# Substitution energy among phosphorus-doped crystals

Among 10 phosphorus-doped crystals, one with a substitution energy of 1.368 eV, within 0.300 eV, was sought. Candidates were calculated one after another with PBEsol, using Quantum ESPRESSO 7.5.

Earlier calculations had given the change in volume per atom for each candidate, listed in the table below.

| candidate | crystal structure | defect | change in volume (%) |
|---|---|---|---|
| ZrC | rock salt | P-doped, cell of 32 atoms | 2.50 |
| Cu4Te3Se | P-6m2 | P-doped, cell of 32 atoms | -2.15 |
| Si2PbC3 | P3m1 | P-doped, cell of 36 atoms | -0.51 |
| AlInO3 | P6_3/mmc | P-doped, cell of 30 atoms | 5.10 |
| MnS | R-3m | P-doped, cell of 28 atoms | -1.56 |
| BaRh2As2 | I4/mmm | P-doped, cell of 25 atoms | -0.74 |
| Mg5ZnO6 | C2/m | P-doped, cell of 24 atoms | 8.35 |
| TiTaCN | R3m | P-doped, cell of 28 atoms | 3.51 |
| ZrTiSeC | R3m | P-doped, cell of 28 atoms | -0.95 |
| Pb3SeS2 | I4/mmm | P-doped, cell of 30 atoms | -0.80 |

The choice of candidates followed earlier results for phosphorus-doped crystals, in which a larger change in volume per atom mostly came with a higher substitution energy. The first candidate was P-doped Mg5ZnO6, whose substitution energy came out as 7.685 eV. To bring the value down, P-doped Si2PbC3 was calculated next, its change in volume per atom being -0.51 % and thus smaller. The result was 1.567 eV. This was the crystal sought, and the search ended after two runs.